We searched 14 crystals that contain selenium for one with a band gap of 2.214 eV, within 0.100 eV. Each candidate was calculated in turn with PBE0@PBE in GPAW. The structures used here had been relaxed with PBE.

The table lists the mean atomic mass of each candidate, which was already known.

| candidate | structure | mean atomic mass (u) |
|---|---|---|
| TaNbSe5 | Pmn2_1 | 95.5 |
| HgPb2Se3 | P-3m1 | 142.0 |
| CdSe | wurtzite | 95.7 |
| Ge4TeSe3 | R3m | 81.9 |
| CsNaSe | P4/nmm | 78.3 |
| ZnCd2Se2S | Imm2 | 80.0 |
| HfSe2 | I-42d | 112.1 |
| Pb5SeS4 | P-1 | 124.3 |
| Cd2TeSe | P-4m2 | 107.8 |
| Cd2HgSeS2 | P3m1 | 94.8 |
| SrMgTeSe | R3m | 79.6 |
| Cd2SeSO8 | Pm | 38.7 |
| Zn2SeS | R3m | 60.4 |
| MgCd2Se2S | Imm2 | 73.2 |

Among crystals that contain selenium, a higher mean atomic mass mostly goes with a smaller band gap, according to earlier results. This trend guided the search.

The first candidate is Zn2SeS. Its band gap is 3.083 eV. The result exceeds the target. Ge4TeSe3, with its higher mean atomic mass of 81.9 u, gives 1.238 eV. A straight line through the last two results puts the target at a mean atomic mass of about 70.5 u. Of the remaining candidates, MgCd2Se2S comes nearest (73.2 u). It gives 2.687 eV. A straight line through the last two results points to a mean atomic mass near 76.0 u. The nearest candidate left is CsNaSe (78.3 u), and it gives 3.599 eV. For CsNaSe, the value went the wrong way. The mean atomic mass alone does not decide the result. To lower the result, we chose ZnCd2Se2S, whose mean atomic mass is higher (80.0 u). This gives 2.222 eV. It is therefore the crystal we were looking for. The search took five runs.